This section looks for a minimum direct gap of 3.451 eV among 12 crystals that contain carbon, with a tolerance of 0.100 eV. Calculations use PW91 in GPAW 26.7.0 and are done one by one. The geometries used here come from a prior PBEsol relaxation.

The mean atomic mass of each candidate is already known. It is listed below.

\begin{tabular}{lr}
\hline
candidate & mean atomic mass (u) \\
\hline
VTlGeC (R3m) & 84.99 \\
PbCO3 (Pnma) & 53.44 \\
Na2Mg2CS (P4mm) & 23.11 \\
Na2MgC2O6 (R-3) & 17.30 \\
SiC (P3m1) & 20.05 \\
MgCO3 (R-3c) & 16.86 \\
BaCO3 (Pnma) & 39.47 \\
Rb2MgC2O6 (R-3m) & 28.66 \\
Cs4CuRhC4 (P-3m1) & 74.61 \\
Na2CO3 (C2/m) & 17.66 \\
SrCO3 (Pnma) & 29.53 \\
GeC2O6 (C222) & 21.41 \\
\hline
\end{tabular}

Among crystals that contain carbon, earlier results link a higher mean atomic mass to a smaller minimum direct gap in most cases. We use this to choose. First candidate: Na2MgC2O6. Result: 4.623 eV. The result exceeds the target. We move to SrCO3, with a higher mean atomic mass of 29.53 u, and get 4.500 eV. Too high. Next is BaCO3, whose mean atomic mass is higher at 39.47 u. The result is 4.488 eV. To bring the value down, a crystal with a higher mean atomic mass is chosen. This is PbCO3 (53.44 u), which gives 3.382 eV. This crystal is the one that was looked for.